Question: which of 12 crystals of space group Pmm2 has a minimum direct gap of 1.52 eV, within 0.10 eV? We calculate the minimum direct gap with HSE06@PBE in GPAW 26.7.0, one candidate at a time. All structures were first relaxed with r2SCAN. The calculations here then started from them.

Each candidate with its mean atomic mass, which we already have:

| candidate | mean atomic mass (u) |
|---|---|
| Ga2SbP | 73.0 |
| Mg2Hg2Te3S | 108.1 |
| TaNbSe5 | 95.5 |
| HfWO5 | 63.2 |
| NaZr2AlO6 | 32.8 |
| ZrHfSn2O6 | 60.3 |
| CaZr2PbO6 | 52.6 |
| TaNbS5 | 62.0 |
| TaNbO5 | 50.6 |
| ZnCdSnO3 | 57.4 |
| ZrSn2Pb3O9 | 72.9 |
| Na2TaNbO6 | 41.6 |

In earlier results for crystals of space group Pmm2, mean atomic mass and minimum direct gap mostly move in opposite directions: a higher mean atomic mass, a smaller minimum direct gap. That tells us where to look.

TaNbO5 first. Its minimum direct gap is 4.62 eV.

Too high. So next a crystal with a higher mean atomic mass: TaNbSe5, whose mean atomic mass is 95.5 u. It gives 1.60 eV.

That settles it. This crystal is the one looked for.